Target: an electron affinity of 4.353 eV, within 0.100 eV. Candidates: 10 single layers that contain sulfur. Method: PBE in PySCF, one candidate per run. The structures come from an earlier relaxation with LDA. Earlier calculations provide the following values of band gap.

| candidate | band gap (eV) |
|---|---|
| Ge4SeS3 | 1.12 |
| SnSeS | 0.99 |
| Pb2SeS | 1.38 |
| ZrSnS4 | 0.20 |
| HfSeS | 0.80 |
| Ge2SeS | 1.03 |
| HfSnS4 | 0.29 |
| MnSnP2S6 | 1.05 |
| Ge4Se3S | 0.94 |
| GeS | 1.24 |

In earlier results for single layers that contain sulfur, a smaller electron affinity mostly comes with a larger band gap. Candidates are chosen with this in mind.

First, HfSeS: the electron affinity is 5.138 eV. This is too high, so a crystal with a larger band gap is next: Ge2SeS, with 1.03 eV. It gives 3.167 eV. Linear estimate: a band gap of about 0.89 eV. Nearest remaining candidate: Ge4Se3S, at 0.94 eV. Result: 3.194 eV. The search ended without a match. The results so far and the search rule place the wanted band gap between 0.80 eV and 0.94 eV. No untried candidate falls in that range. The closest result was that of HfSeS, at 5.138 eV.